To find the biaxial strain in the (0001) plane that brings the minimum optical phonon frequency of SiSe2 (P3_121) to 30.13 cm⁻¹ (within 0.50 cm⁻¹), a series of PBEsol calculations was run in VASP 6.6.1. Runs are available only at -1, -0.5, 0, +0.5 and +1 %.

At 0 %, the starting point, the result is 32.58 cm⁻¹. That is too high, and one run does not show which way to go. A second run at -0.5 % gives 35.10 cm⁻¹.

On a linear estimate the target lies at about +0.49 %. Running at the nearest available setting, +0.5 %, yields 30.06 cm⁻¹. That is within tolerance of the target, so the search stops here.

Run log, in chronological order:

| strain (%) | min. optical phonon at Γ (cm⁻¹) |
|---|---|
| 0 | 32.58 |
| -0.5 | 35.10 |
| 0.5 | 30.06 |